For WSeS (Cm), we search for the biaxial strain in the (100) plane that gives a band gap of 0.69 eV, within 0.01 eV. Each run uses LDA in SIESTA. A relaxation with PBE+D3(BJ) provides the crystal structures for these calculations. The workflow accepts only -1.6, -0.8, 0, +0.8 and +1.6 % as settings, so the answer has to come from this list.

Starting at 0 %, we obtain 0.76 eV.
This is too high, and one run does not show which way to go, so we try +1.6 % next. It gives 0.69 eV.
This lies within the tolerance, so the search stops here after two runs.